Memo: which of the crystals that contain lanthanum meets the wanted formation energy

I want to find which of the 14 crystals that contain lanthanum reaches a formation energy of -1.9943 eV/atom, within 0.1000 eV/atom. To answer this I calculate one candidate at a time with PBEsol in VASP.

Earlier calculations give the volume per atom for each candidate, as follows.

| candidate | structure | volume per atom (Å³) |
|---|---|---|
| LaLuO3 | Imma | 14.5 |
| LaSc2AlO6 | P4/mmm | 12.9 |
| La2MgBiO6 | R-3 | 14.0 |
| LaFeBiO | P4/nmm | 20.3 |
| LaYGa2O6 | P3m1 | 12.2 |
| LaSb2 | Cmce | 29.5 |
| LaInCu2 | Heusler | 19.4 |
| La2AgSi3Ge3 | Amm2 | 21.0 |
| LaTlSe2 | R-3m | 30.8 |
| La3Al2CoO9 | P4/mmm | 10.7 |
| LaCoPb2 | Cmcm | 24.5 |
| La2MgSnO6 | P4/mmm | 12.6 |
| LaAl2Bi5O12 | Cm | 14.7 |
| LaZn | CsCl type | 25.1 |

Earlier results for crystals that contain lanthanum show that those with a larger volume per atom mostly have a higher formation energy. I used this to guide the choice.

The first calculation, for LaZn, gives a formation energy of -0.2829 eV/atom. That is too high, so the next candidate should have a smaller volume per atom. I chose LaAl2Bi5O12, whose volume per atom is 14.7 Å³. It gives -2.0017 eV/atom. This crystal meets the criterion, so I stopped after two runs.